A mean nearest-neighbour distance of 2.422 Å is wanted, within 0.030 Å. The candidates are 10 crystals that contain manganese. Each is calculated in turn, with PBE in the unnamed plane-wave code. The mean atomic mass of each candidate is available beforehand. It is shown here.

| candidate | mean atomic mass (u) |
|---|---|
| K2MnPI (Ima2) | 58.20 |
| MnFe3 (Cmmm) | 55.62 |
| MnCdTe2 (R3m) | 105.64 |
| NbMnB4 (Pmmm) | 31.85 |
| MnNi2Hg (Heusler) | 93.23 |
| MnFeW2 (P4/mmm) | 119.62 |
| MnZn3 (Cu3Au type) | 62.77 |
| LaMn2Ir2As12 (C2/m) | 90.13 |
| MnZnPd4 (P2_1/m) | 91.00 |
| Li2Mn3CoO8 (R-3m) | 26.12 |

Earlier results are available for crystals that contain manganese. They show that those with a higher mean atomic mass mostly have a larger mean nearest-neighbour distance, and the candidates are chosen accordingly.

A first calculation is made for K2MnPI. It gives 2.917 Å. The result is too high. A lower mean atomic mass is therefore sought. NbMnB4 is chosen (31.85 u), and it gives 1.937 Å. A linear estimate points to a mean atomic mass of about 44.89 u. Among the remaining crystals, MnFe3 is closest (55.62 u). For it, 2.439 Å is found. This is the crystal that was looked for, and the search ends.